The target is a defect formation energy of 8.250 eV, with a tolerance of 0.400 eV. We compute candidates from 11 germanium vacancies one after the other, using PET-OMat-S+D3(BJ) in UPET. Earlier calculations give the outward shift of the neighbours for every candidate, as the following table shows.

| candidate | crystal structure | defect | mean outward shift of neighbours (Å) |
|---|---|---|---|
| SiGeO4 | I4_1md | Ge vacancy, cell of 47 atoms | 0.05 |
| Mg2HfGeO6 | R3 | Ge vacancy, cell of 39 atoms | 0.26 |
| Ge3N4 | P31c | Ge vacancy (site 1 of 2), cell of 27 atoms | 0.04 |
| Si3Ge3N8 | R3 | Ge vacancy, cell of 27 atoms | 0.01 |
| MgZnGe2Sb4 | I-4 | Ge vacancy (site 2 of 2), cell of 31 atoms | −0.61 |
| GeAsSe | – | Ge vacancy (site 2 of 2), sheet, cell of 23 atoms | −0.59 |
| SiGe5N8 | Cc | Ge vacancy (site 3 of 5), cell of 27 atoms | 0.05 |
| Li2GeTeO6 | R3 | Ge vacancy, cell of 39 atoms | 0.10 |
| ZrGeO4 | Cmmm | Ge vacancy, cell of 23 atoms | 0.29 |
| SiGe3O8 | P2/m | Ge vacancy (site 2 of 2), cell of 47 atoms | 0.04 |
| Zn2GeSnO6 | R3 | Ge vacancy, cell of 39 atoms | 0.25 |

Earlier results indicate that, among germanium vacancies, the defect formation energy is mostly higher when the outward shift of the neighbours is larger. We let this guide the search.

We begin with the Ge vacancy in GeAsSe and find 2.104 eV. This is too low, so we take a crystal with a larger outward shift of the neighbours next: the Ge vacancy in Si3Ge3N8, whose outward shift of the neighbours is 0.01 Å. It gives 8.172 eV. The target is met by the Ge vacancy in Si3Ge3N8, with 8.172 eV. In total we use two runs.